### Which biaxial strain in the (100) plane puts the volume per atom of CaMgHN (I4_1md) where I want it

Using LDA in CP2K 2026.2, I vary the biaxial strain in the (100) plane until the volume per atom of CaMgHN (I4_1md) is 13.10 Å³ to within 0.03 Å³. For this, I am restricted to runs at -1.5, -0.75, 0, +0.75 and +1.5 %.

First setting tried: 0 %. Result: 12.94 Å³. The current value is too low, and stretching a crystal usually gives it more volume. That points me to +0.75 %, which came out at 13.09 Å³. Close enough to 13.10 Å³. Search done.